In this protocol the density of 14 crystals of space group P4mm that contain platinum is calculated one crystal after the other with SevenNet-0 in SevenNet until one of them reaches 13.8 g/cm³ within 0.3 g/cm³.

For every candidate the mean atomic mass is known in advance, and it is given in the table below.

```
candidate     mean atomic mass (u)
CoNiPtRu                     103.4
MnFe3NiPt                     79.4
TiFeCoPt                      89.4
Al3CoNiPt                     65.6
NiPtSiGe                      88.6
Mn2Ni3Pt3                    108.9
Al3CoPtRu                     72.7
Co2Ni3Pt3                    109.9
Al2CuPtRu2                    85.8
Fe2Co3Ni2Pt7                 126.5
Fe2Co3Cu2Pt7                 127.2
MnFe2Pd5Pt2                  108.9
Al3CoPtRh                     73.0
Ni3Pd2Pt3                    121.8
```

Among crystals of space group P4mm that contain platinum, a higher mean atomic mass has in earlier results mostly gone together with a higher density. The search uses this to decide which candidate to try.

As the first candidate we take Al2CuPtRu2. Its density comes out at 10.5 g/cm³.

Since the result lies below the target, we turn to a crystal with a higher mean atomic mass, namely Co2Ni3Pt3 at 109.9 u. It gives 14.2 g/cm³.

Because the last result is too high, we move to Mn2Ni3Pt3, whose mean atomic mass of 108.9 u is lower. The calculation yields 13.8 g/cm³.

That agrees with the target of 13.8 g/cm³ closely enough, so this is the crystal in question, and the search stops.